Using PET-OMAD-S in UPET 0.3.1, we will calculate the entropy at 298 K of 9 crystals of three elements one by one until we find one at 11.52 J/(K·mol of atoms), allowing a deviation of 0.70 J/(K·mol of atoms). Here is the mean nearest-neighbour distance of every candidate, taken from earlier calculations:

```
candidate,structure,mean nearest-neighbour distance (Å)
CsYS2,R-3m,2.91
Al3AsP2,P3m1,2.38
Sc3AlC,Pm-3m,2.42
K4SeS,P4/mmm,3.22
CaZn2P2,P-3m1,2.50
Zr2TiB6,R-3m,2.01
TiNbRu2,Heusler,2.68
Sr4TeSe3,Pm-3m,3.16
MgInNi2,Heusler,2.64
```

What do earlier results for crystals of three elements tell us? Mostly, a larger mean nearest-neighbour distance goes together with a higher entropy at 298 K, and we will let this guide the choice.

As a first try, MgInNi2 gives 32.92 J/(K·mol of atoms). That is too high, so next is a crystal with a smaller mean nearest-neighbour distance: Zr2TiB6, at 2.01 Å. It gives 11.57 J/(K·mol of atoms). This is the crystal we were looking for, so the search is finished.